### Band gap of Ge3N4 (P6_3/m) as a function of strain along [0001] under uniaxial stress

At which strain along [0001] under uniaxial stress does the band gap of Ge3N4 (P6_3/m) reach 3.209 eV, within 0.010 eV? HSE06@PBE calculations in GPAW are used to find out. Structure relaxation had been done beforehand with PBE. Only 0, +0.8, +1.6 and +2.4 % can be used as settings for the runs.

We start at 0 % and obtain 3.307 eV. Too high a value from the first run, made at the outermost setting, leaves one side to search. Running +1.6 % next yields 3.202 eV. The tolerance is met, and the search concludes. The interpolated setting for exactly 3.209 eV is about +1.493 %.